Finding the thickness of a hydrogen-capped film with (110) faces that gives SnC (zinc blende) a set minimum direct gap

We want the thickness of a hydrogen-capped film with (110) faces at which the minimum direct gap of SnC (zinc blende) reaches 2.3 eV, within 0.1 eV. LDA calculations in SIESTA answer this. Our data set gives results at 3.6, 5.3, 7.1 and 8.9 Å only.

The search starts at 3.6 Å, with a result of 3.5 eV. The first run used a setting at one end of the range and gave a value that is too high. Only settings on one side remain. The next run therefore uses 7.1 Å, which gives 2.3 eV. That is close enough to 2.3 eV, and we stop here after two runs.